## Finding the right pressure for a chosen lattice parameter a in Pt (fcc)

Calculations with LDA, run in GPAW, are used here to find the pressure that brings the lattice parameter a of Pt (fcc) to 3.877 Å within 0.002 Å. Not every setting is open to calculation. Runs can be carried out at 0, 2.5, 5 and 10 GPa only.

To begin with, a calculation at 0 GPa yields 3.889 Å. It is well established that pressure usually shortens the lattice parameters. Given that the current value is too high, 5 GPa is the natural next choice, and it yields 3.868 Å. Drawing a straight line through the last two results points to roughly 2.9 GPa. The closest setting on offer, 2.5 GPa, yields 3.878 Å. With that, the target of 3.877 Å is met within the tolerance after three runs.